Among 12 films with (110) faces that contain oxygen, we look for one with an ionisation energy of 4.84 eV, to within 0.10 eV. Each candidate is calculated in turn, with PBEsol in VASP.

Here is the mean nearest-neighbour distance for each candidate, taken from earlier calculations.

```
candidate       crystal structure                    film  mean nearest-neighbour distance (Å)
NaAgO(110)                 I4/mmm                   6.6 Å                                2.126
Mg2ZnCdO4(110)               P4mm                   6.6 Å                                2.100
ZrO2(110)                I4_1/amd                   7.1 Å                                1.995
In2Si2O7(110)                C2/m                  10.4 Å                                1.727
Mg3Zn2O5(110)              I4/mmm                   4.2 Å                                2.101
ZrSiO4(110)              I4_1/amd                   4.7 Å                                1.731
LuNbO4(110)              I4_1/amd                  10.1 Å                                1.902
SiO2(110)                   I-42d                   5.3 Å                                1.632
LiInO2(110)              I4_1/amd                   4.6 Å                                2.023
Mg2Cd3O5(110)                   –  9 Å, Mg at the surface                                2.044
GaAgO2(110)                 I-42d                   3.6 Å                                1.928
Zn2SiO4(110)                I-42d                   9.9 Å                                1.708
```

For films with (110) faces that contain oxygen, earlier results suggest a simple rule: a larger mean nearest-neighbour distance mostly means a lower ionisation energy. We follow it here. The first candidate is Zn2SiO4(110), and its ionisation energy comes out as 7.73 eV. Above the target, so we choose Mg2ZnCdO4(110), whose mean nearest-neighbour distance of 2.100 Å is larger, and obtain 4.89 eV. This is the crystal we were looking for, found after two runs.